### Target volume per atom for Hf2Ti3N5 (I4/mmm): search over the strain along [001] under uniaxial stress

Calculations with PET-OMat-S in UPET 0.3.1 are used to find at which strain along [001] under uniaxial stress the volume per atom of Hf2Ti3N5 (I4/mmm) comes to 10.76 Å³, within 0.02 Å³. The choice of setting is limited to 0, +1.2, +2.4 and +3.6 %.

A first calculation at +2.4 % yields 10.73 Å³.

So far the value is too low. We know that stretching a crystal usually gives it more volume. The search therefore moves to +3.6 % and obtains 10.81 Å³.

Between +2.4 % and +3.6 % there is no further setting to try. Their results enclose 10.76 Å³, yet neither is within the tolerance. The closer one is +2.4 %, at 10.73 Å³. A linear estimate places the target near +2.8 %.